The aim is to find, among 13 crystals that contain silicon, one with a band gap of 8.774 eV (tolerance 0.300 eV). Each candidate is calculated in turn with G0W0@PBEsol in VASP. Geometries come from an earlier relaxation with PBEsol. The table lists the candidates and their mean atomic mass, which is known in advance.

```
candidate   structure  mean atomic mass (u)
Si2CO6             C2                 18.24
Si3GeC4          P3m1                 25.62
HfTiNi2Si2      P-4m2                 66.65
Si3GeO8          C2/m                 23.74
BaSiO3           Amm2                 42.68
ZrSiC2            R3m                 35.83
SiGeN2O            Cm                 28.95
SiO2           P6_222                 20.03
HfSiC2         P6_3mc                 57.65
OsSi            P2_13                109.16
SiO2           P3_221                 20.03
SiGe         wurtzite                 50.36
Si2Ge            Imma                 42.93
```

For crystals that contain silicon, previous results show a trend: higher mean atomic mass, mostly smaller band gap. The choice of candidates follows it.

The first run, for Si2Ge, gives 0.917 eV. Too low, so next a crystal with a lower mean atomic mass: Si2CO6 (18.24 u), which gives 9.168 eV. The result is too high. SiO2 (P6_222), whose mean atomic mass is 20.03 u and so higher, gives 8.708 eV. This crystal meets the target within the tolerance. Total: three runs.